The task is to find which of 13 films that contain oxygen has an electron affinity of 6.69 eV, within 0.10 eV. The electron affinity is calculated for one candidate at a time with LDA in SIESTA 5.4.2. Before these calculations, all structures were relaxed with r2SCAN. Earlier calculations give the following values of band gap for the candidates.

| candidate | crystal structure | film | band gap (eV) |
|---|---|---|---|
| ZrO2(101) | P4_2/nmc | 5.9 Å | 3.4 |
| Ag2SO4(010) | Fddd | 14.2 Å | 1.2 |
| KNa2AsO4(100) | I-42m | 5.7 Å | 3.3 |
| HfNbO4(100) | P-42_1m | 9.6 Å | 0.4 |
| Au2O3(010) | Fdd2 | 6.4 Å | 0.1 |
| ScInO3(11-20) | R3m | 3.4 Å | 2.1 |
| In2O3(001) | C2/m | 19.8 Å | 0.6 |
| ZnCdO2(010) | Cm | 6.8 Å | 1.0 |
| YAuO2(10-10) | P6_3/mmc | 9.2 Å | 2.7 |
| KTcO4(001) | I4_1/a | 6.3 Å | 3.5 |
| SiO2(100) | rutile | 6.3 Å | 4.7 |
| ScInCu2O4(11-20) | P-3m1 | 8.1 Å | 0.6 |
| GeO2(101) | rutile | 9.7 Å | 1.4 |

Earlier results for films that contain oxygen show that those with a larger band gap mostly have a smaller electron affinity. This guides the choice of candidates.

1. The first calculation, for In2O3(001), gives 6.13 eV.
2. As the result lies below the target, Au2O3(010) is chosen next for its smaller band gap of 0.1 eV. It yields 6.75 eV.

With this result the target of 6.69 eV is met within the tolerance, and the search among the crystals ends here.